### Locating the pressure at which VHI (P6_3/mmc) reaches a set lattice parameter a

The question for VHI (P6_3/mmc) is which pressure gives a lattice parameter a of 4.72 Å within 0.01 Å. Runs with PBE in GPAW 26.7.0 settle it. The setting can take the values 0, 2, 4 and 8 GPa, and runs at intermediate settings are not possible.

The first run, at 0 GPa, gives 4.80 Å. Setting 4 GPa is tried next and gives 4.65 Å. The choice follows from the last result being too high, since pressure usually shortens the lattice parameters.

A straight line through the last two runs reaches the target at about 2.1 GPa. The nearest available setting is 2 GPa, which gives 4.72 Å. This is within the tolerance, so the search stops here.